**Locating a given minimum direct gap among crystals that contain sulfur**

The question considered is which of 10 crystals that contain sulfur reaches a minimum direct gap of 0.78 eV, with a tolerance of 0.08 eV. The minimum direct gap is computed candidate by candidate, with rSCAN in VASP. Prior to these calculations, all structures had been relaxed using PBE.

For every candidate, the mean atomic mass is available in advance, as shown here.

| candidate | mean atomic mass (u) |
|---|---|
| MgZn3TeSe2S (Pm) | 67.3 |
| LiBS2 (I-42d) | 20.5 |
| GeSnTeS (Cm) | 87.8 |
| AlGa2InS6 (Cm) | 47.4 |
| ZnCdSeS (Cm) | 72.2 |
| Pb6Te2SeS3 (P2/m) | 139.5 |
| BaZrS3 (P6_3/mmc) | 64.9 |
| ZrTiS4 (P-4m2) | 44.6 |
| AgBS2 (I-42d) | 45.7 |
| ZnPb5Se2S4 (C2/m) | 115.6 |

Earlier results for crystals that contain sulfur show that those with a higher mean atomic mass mostly have a smaller minimum direct gap. This guides the choice of the next candidate.

Calculated first, BaZrS3 has a minimum direct gap of 0.23 eV. Too low, so the search moves to a lower mean atomic mass. ZrTiS4, with 44.6 u, gives 0.58 eV. On a straight line through the last two points, the target corresponds to a mean atomic mass of approximately 33.0 u. The nearest remaining crystal, LiBS2 (20.5 u), gives 2.85 eV. After three runs, the search is complete and has not found the wanted crystal. The interval from 20.5 u to 44.6 u is where its mean atomic mass is expected to lie, judging by the results so far and the search rule, yet no remaining candidate falls inside it. The value closest to the aim of 0.78 eV was 0.58 eV, obtained for ZrTiS4.